The task is to find the share of Nb replaced by W at which the lattice parameter a of NbSb2 (C2/m) reaches 10.400 Å, within 0.003 Å. Calculations with PBE in CP2K 2026.2 answer this. Calculations are available only at 0, 8.33, 16.67 and 25 %.

The search starts at 25 %. The result is 10.361 Å. The first run used an extreme setting. Its value was too low. Only settings on one side remain. The next run uses 16.67 %. It gives 10.384 Å. A linear estimate from the last two runs puts the target near 10.9 %. The closest setting that can be used is 8.33 %. The run there gives 10.398 Å. The tolerance is met. The search took three runs in total.